The mean nearest-neighbour distance of Al2Mo (I4_1/amd) is to be brought to 2.6325 Å (tolerance 0.0010 Å) by varying the pressure. Each run uses PBE in VASP 6.6.1. Available settings for the runs: 0, 2, 4 and 6 GPa. No other values can be run.

At 4 GPa the first run gives 2.6236 Å. Current value: too low. Since pressure usually brings the atoms closer together, the next setting is 0 GPa. Result: 2.6410 Å.

From a linear estimate through the last two points, the target lies at about 2.0 GPa. The nearest setting available is 2 GPa, which gives 2.6321 Å. That meets the target 2.6325 Å within tolerance. Search stopped after three runs.